One at a time, 14 crystals with the cubic perovskite structure are calculated with LAK in VASP 6.6.1 until one has an elastic constant C12 of 54.3 GPa, within 4.0 GPa.

The table lists the mean nearest-neighbour distance for each candidate, taken from earlier calculations.

| candidate | mean nearest-neighbour distance (Å) |
|---|---|
| PbZrO3 | 2.27 |
| SrHfSe3 | 2.83 |
| SrTiO3 | 2.13 |
| SrPbO3 | 2.32 |
| ZrGeO3 | 2.25 |
| ZrSnO3 | 2.27 |
| KPbCl3 | 3.08 |
| CaSnO3 | 2.18 |
| LiSrH3 | 2.07 |
| SrHfO3 | 2.23 |
| MgSnO3 | 2.16 |
| SrHfS3 | 2.70 |
| BaSnO3 | 2.26 |
| SrSnO3 | 2.21 |

Earlier results suggest a rule for crystals with the cubic perovskite structure. Those with a larger mean nearest-neighbour distance mostly show a lower elastic constant C12, and the next candidate is picked accordingly.

1. The first candidate is PbZrO3, with an elastic constant C12 of 92.0 GPa.
2. Since the value is too high, SrHfS3 is chosen for its larger mean nearest-neighbour distance of 2.70 Å. Its result is 42.6 GPa.
3. The result falls short. Choosing a smaller mean nearest-neighbour distance leads to SrPbO3 (2.32 Å), which gives 53.4 GPa.

This crystal is the one sought. The search is complete after three runs.